PBE calculations with VASP locate the strain along [0001] under uniaxial stress giving MgZnO2 (R-3m) a density of 5.063 g/cm³ (tolerance 0.007 g/cm³). Calculations are available only at 0, +1.5, +3 and +4.5 %.

Starting at 0 % gives 5.108 g/cm³.
With the value too high, the next step follows from physics: stretching a crystal usually lowers its density. Hence +1.5 %, giving 5.065 g/cm³.
This is within tolerance of the target, and no further runs are needed.